Which of the 11 crystals of space group Pm-3n has a lattice parameter a of 4.649 Å? A result within 0.020 Å is accepted, and the lattice parameter a is obtained for each candidate separately from PBE calculations in GPAW 26.7.0.

Below, each candidate is listed together with its known mean atomic mass.

| candidate | mean atomic mass (u) |
|---|---|
| Nb3Rh | 95 |
| V3Ge | 56 |
| Cr3Si | 46 |
| GaRe3 | 157 |
| Ta3Si | 143 |
| V3Co | 53 |
| Nb3Si | 77 |
| W | 184 |
| V3Ga | 56 |
| Nb3Sn | 99 |
| V3Pb | 90 |

Among crystals of space group Pm-3n, a higher mean atomic mass has mostly been found to go with a larger lattice parameter a. The choice of candidates is guided accordingly.

The first candidate is V3Ge, and its lattice parameter a is found to be 4.773 Å. A value above the target calls for a crystal with a lower mean atomic mass. The choice falls on Cr3Si (46 u), which yields 4.516 Å. The linear estimate from the last two results is a mean atomic mass of about 51 u. Since V3Co, at 53 u, is the closest candidate remaining, it is calculated next, giving 4.657 Å. This crystal meets the target within the tolerance, and no further candidates are examined after three runs.